## Pressure and the density of Fe5Co2Ni2Pd (P4/mmm)

This section determines the pressure at which the density of Fe5Co2Ni2Pd (P4/mmm) reaches 8.78 g/cm³, within 0.01 g/cm³. The question is answered by calculations with PBE in VASP. Only the settings 0, 2, 4 and 6 GPa are accessible to calculation.

An initial calculation at 0 GPa yields 8.59 g/cm³.

The result so far is too low. The relation that pressure raises the density determines the side on which the search continues, and the calculation at 2 GPa yields 8.69 g/cm³.

A straight line through the last two runs reaches the target at about 3.8 GPa. The nearest available setting is 4 GPa, which gives 8.78 g/cm³.

With this result the target of 8.78 g/cm³ is met within the tolerance, and the search is complete.